Screening crystals of four elements for a specified effective electron mass

Which of 12 crystals of four elements has an effective electron mass of 0.34 mₑ, within 0.02 mₑ? To find out, the effective electron mass was calculated for one candidate after another with LDA in Quantum ESPRESSO 7.5. The minimum direct gap of each candidate is already known from earlier calculations and is listed in the table below.

```
candidate    structure  minimum direct gap (eV)
Li2NbBiO6           R3                      1.7
Na2H2SeO            Pm                      2.5
Cs2YAgF6         Fm-3m                      3.3
SrCaSn2O6       P4/mmm                      1.9
YScAl2N4          Pmm2                      0.8
BaSrTi2O6       P4/mmm                      1.9
HfTiSn2O6        Fm-3m                      1.7
AlGaInN3          P2_1                      1.8
Sr2HfTiO6         P4/m                      2.7
Mg2CdHg2Se5      I-4m2                      0.3
AlInAsP           P3m1                      0.8
Ba2ZrTiO6         Amm2                      3.0
```

Previous results indicate that, for crystals of four elements, those with a larger minimum direct gap tend to have a larger effective electron mass as well. I used this to select the candidates.

1. I began with AlGaInN3, which gives 0.20 mₑ.
2. The result falls short of the target, so Na2H2SeO was chosen for its larger minimum direct gap (2.5 eV). It gives 0.32 mₑ.

As this falls within the tolerance, this crystal is the one sought, and no further crystals were examined.